Screening crystals of space group P4/mbm by density of states near the Fermi level

The search asks which of 12 crystals of space group P4/mbm has a density of states near the Fermi level of 0.783 states/eV per atom, within 0.030 states/eV per atom. The density of states near the Fermi level is calculated with PBEsol in VASP, one candidate at a time.

The following table lists the candidates together with their mean nearest-neighbour distance, which earlier calculations had already provided.

```json
[
  {"candidate": "LaB2C2", "mean nearest-neighbour distance (Å)": 1.7874},
  {"candidate": "Zr2InCo2", "mean nearest-neighbour distance (Å)": 2.6299},
  {"candidate": "YB2C2", "mean nearest-neighbour distance (Å)": 1.7464},
  {"candidate": "Zr2InAu2", "mean nearest-neighbour distance (Å)": 2.7873},
  {"candidate": "Nb2MnB2", "mean nearest-neighbour distance (Å)": 2.1532},
  {"candidate": "ScB2C2", "mean nearest-neighbour distance (Å)": 1.7065},
  {"candidate": "Sc2Pd2Pb", "mean nearest-neighbour distance (Å)": 2.7970},
  {"candidate": "Ta3Cd2", "mean nearest-neighbour distance (Å)": 2.7273},
  {"candidate": "Zr3Ga2", "mean nearest-neighbour distance (Å)": 2.6890},
  {"candidate": "Gd2Pd2Pb", "mean nearest-neighbour distance (Å)": 2.8584},
  {"candidate": "MnMo2B2", "mean nearest-neighbour distance (Å)": 2.1256},
  {"candidate": "MgSc2Ga2", "mean nearest-neighbour distance (Å)": 2.6881}
]
```

Earlier results for crystals of space group P4/mbm show that those with a larger mean nearest-neighbour distance mostly have a higher density of states near the Fermi level, and this guided the choice of candidates.

The search starts with LaB2C2, whose density of states near the Fermi level comes out at 0.194 states/eV per atom.

To bring the value up, the search turns to Ta3Cd2, which has a larger mean nearest-neighbour distance of 2.7273 Å. Its result is 0.799 states/eV per atom.

With this the search ended, since this crystal meets the target of 0.783 states/eV per atom, after two runs in total.